The task is to find the pressure that brings the density of Si4SnC5 (P3m1) to 4.37 g/cm³ within 0.01 g/cm³. I use PBEsol in the unnamed plane-wave code for each run. Only the following settings can be computed: 0, 1.5, 3 and 6 GPa.

A first run at 1.5 GPa yields 4.28 g/cm³. With the value too low, I use the fact that pressure raises the density and pick 3 GPa next. This gives 4.31 g/cm³.

A linear estimate from the last two runs puts the target at about 6.0 GPa. I use the nearest setting, 6 GPa, and obtain 4.37 g/cm³. With this I have met the target of 4.37 g/cm³ after three runs.